# Finding the strain along [111] under uniaxial stress that gives AlAs (zinc blende) the wanted volume per atom

The question here is what strain along [111] under uniaxial stress brings the volume per atom of AlAs (zinc blende) to 23.15 Å³, to within 0.02 Å³. Calculations with PET-MAD-S 1.6 in UPET 0.3.1 answer it. Calculations were possible at 0, +0.75, +1.5 and +2.25 %, and at no other settings.

Run 1 at 0 % comes out at 22.92 Å³. Stretching a crystal usually gives it more volume. Given that the value is too low, +1.5 % is the sensible next setting, and it gives 23.14 Å³. This one is inside the tolerance, and the search ends with two runs.